To find the pressure that brings the mean nearest-neighbour distance of Li2O (antifluorite) to 1.970 Å within 0.003 Å, a series of PBEsol calculations was run in VASP. Calculations are, however, available only at 0, 2, 4 and 8 GPa, so the answer must be drawn from these settings alone.

A first calculation at 0 GPa produces 1.986 Å. 4 GPa is the setting taken next. The reasoning is straightforward: the value is at present too high, and pressure usually brings the atoms closer together. At 4 GPa the calculation gives 1.957 Å. A linear estimate from the last two points places the target near 2.2 GPa, so the next run is at 2 GPa, the closest setting available. It gives 1.971 Å. With the target met to within the tolerance, nothing further is required.